Dependence of the lattice parameter c of SnO2 (rutile) on share of Sn replaced by Si

The share of Sn replaced by Si required for the lattice parameter c of SnO2 (rutile) to reach 2.84 Å, within a tolerance of 0.03 Å, is located by a series of MACE-MPA-0+D3(BJ) runs in MACE. No settings other than 0, 25, 50, 75 and 100 % were available for the calculations.

A value of 3.09 Å results from the initial calculation at 25 %. This exceeds the target, and with only one run available the direction of change is unknown. A run at 75 % gives 2.84 Å. The target of 2.84 Å is thus met within the tolerance, and no further runs were required.